For MgZnO2 (P-6m2), we search for the share of O replaced by Se that brings the lattice parameter a to 3.46 Å, allowing a deviation of 0.04 Å. All runs use MACE-MPA-0+D3(BJ) in MACE 0.3.16. Only the following settings are available for runs: 0, 16.7, 66.7, 83.3 and 100 %.

The run at 100 % comes first and gives 4.36 Å. The result at the extreme setting exceeds the target, which leaves settings on a single side. Of these, 66.7 % is the next to run, and it returns 4.16 Å. The last step went the right way but not far enough, so we go further, to 16.7 %. This gives 3.67 Å. The change was in the right direction but too small. Going further, to 0 %, we find 3.47 Å. This result is close enough to the target of 3.46 Å, and we stop here after four runs.